### Finding the pressure at which Zn2InCuSe4 (I-42m) reaches the wanted band gap

I wanted to find the pressure at which Zn2InCuSe4 (I-42m) has a band gap of 0.262 eV (tolerance 0.005 eV), so I ran the unnamed code with PBE at several settings. I can't choose the setting freely. The runs can be done at 0, 0.5, 1, 1.5 and 2 GPa and at no other values.

I started at 0 GPa and got 0.177 eV. The value from my first run was too low, and that run had used the last setting available in that direction. That left one side only, so I tried 0.5 GPa and got 0.205 eV. Following a straight line through the last two results, I expected the target near 1.52 GPa. So I tried 1.5 GPa, the nearest setting, and got 0.259 eV. So 1.5 GPa is the answer, with 0.259 eV. I needed three runs to get there.